Minimum direct gap across crystals of space group Imm2 and choice of a crystal with the wanted value

Calculations with PBEsol (VASP) were run on one candidate after the other to find which of 10 crystals of space group Imm2 has a minimum direct gap of 0.530 eV, with a tolerance of 0.100 eV.

The volume per atom of each candidate, known from earlier calculations, is listed in the following table.

\begin{tabular}{lr}
\hline
candidate & volume per atom (Å³) \\
\hline
Al3Sb2As & 27.05 \\
KNO2 & 18.42 \\
Mg2Cd3Te5 & 33.88 \\
CaSi6N8 & 11.75 \\
Ga5As4P & 22.13 \\
MgCd4Te3Se2 & 31.56 \\
Ga2In3AsP4 & 23.70 \\
SiGe2 & 21.73 \\
Mg5TeSe2S2 & 25.82 \\
LuYSc2O6 & 12.27 \\
\hline
\end{tabular}

Among crystals of space group Imm2, a larger volume per atom has mostly gone with a smaller minimum direct gap in earlier results, and the choice of candidates follows this trend. First in line is SiGe2, yielding 0.973 eV. Too high. A crystal with a larger volume per atom is chosen, Ga2In3AsP4 (23.70 Å³), and gives 0.515 eV. Because this result lies within the tolerance, this crystal is the one sought, identified after two runs.